We seek, among 9 crystals of three elements, a crystal whose band gap equals 1.9 eV to within 0.1 eV, calculating the band gap of each candidate in turn with VASP using HSE06+D3(BJ). The crystal structures used here had previously been relaxed with PBEsol. For all candidates the mean atomic mass is available in advance, as the following table shows.

| candidate | structure | mean atomic mass (u) |
|---|---|---|
| Mg2TeSe | Pmn2_1 | 63.80 |
| ZnIn2Se4 | I-4 | 87.27 |
| AlInAs2 | P-4m2 | 72.91 |
| Ga2SbN | P3m1 | 68.80 |
| LiAgS | P4/nmm | 48.96 |
| Mg2TeS | P3m1 | 52.07 |
| InAlSb2 | R3m | 96.33 |
| Zn2TeSe | Pmn2_1 | 84.33 |
| GaIn3P4 | P3m1 | 67.26 |

Earlier results for crystals of three elements show that those with a higher mean atomic mass mostly have a smaller band gap, and this trend guided the choice of candidates.

1. The first candidate is Mg2TeSe, whose band gap comes out as 2.8 eV.
2. The value lies above the target, which points to a candidate whose mean atomic mass is higher. For Zn2TeSe, with 84.33 u, the result is 1.9 eV.

This value matches the target of 1.9 eV within the tolerance, so this crystal is the one sought.